**Exercise: adjusting the biaxial strain in its plane to set the mean nearest-neighbour distance of GePbTeC (single layer)**

Using VASP with PBE, we search for the biaxial strain in its plane at which the mean nearest-neighbour distance of GePbTeC (single layer) equals 2.2985 Å within 0.0020 Å. Calculations can only be run at the following settings: -2, -1, 0, +1 and +2 %.

At 0 %, the first calculation gives 2.2885 Å.

The current value is too low, and stretching a crystal usually moves its atoms apart. This points towards +2 %, where the result is 2.3058 Å.

From a straight line through the two most recent points, the target lies near +1.2 %. At +1 %, the nearest available setting, the result is 2.2972 Å.

This is within the tolerance, so the search stops here.

For reference, all of the runs are collected in the following table in the order they were made.

| strain (%) | mean nearest-neighbour distance (Å) |
|---|---|
| 0 | 2.2885 |
| 2 | 2.3058 |
| 1 | 2.2972 |